### Selecting one of the films that contain arsenic by its surface energy

Out of 9 films that contain arsenic, I want one whose surface energy comes to 0.81 J/m² within 0.01 J/m². The calculations use PBEsol in Quantum ESPRESSO, and I do them for one candidate at a time.

From earlier calculations I already have the mean nearest-neighbour distance of every candidate. They are listed here.

```
candidate	crystal structure	film	mean nearest-neighbour distance (Å)
AlIn2As3(100)	I-4m2	4.2 Å	2.5061
TiAs(11-20)	NiAs type	3.6 Å	2.4805
Al2InSbAs2(100)	Imm2	8.4 Å	2.5104
MgCd2AsP(11-20)	P3m1	4.2 Å	2.5966
Al6SbAs3P2(10-10)	P31m	12.0 Å	2.3979
Ga2InAsP2(010)	Imm2	8.0 Å	2.4021
InAs(10-10)	wurtzite	3.7 Å	2.5998
Ga5As3P2(100)	Imm2	5.9 Å	2.3778
InBAsN(11-20)	R3m	3.5 Å	1.7301
```

Earlier results for films that contain arsenic show that those with a larger mean nearest-neighbour distance mostly have a lower surface energy. This relation guides the choice among the candidates.

The first calculation, for Ga2InAsP2(010), gives a surface energy of 0.72 J/m². Below the target, so next comes Al6SbAs3P2(10-10), whose mean nearest-neighbour distance is smaller at 2.3979 Å. It gives 0.78 J/m². Since the result is below the target, I picked a crystal with a smaller mean nearest-neighbour distance: Ga5As3P2(100), at 2.3778 Å. It gives 0.81 J/m². This crystal meets the criterion, so I stopped after three runs.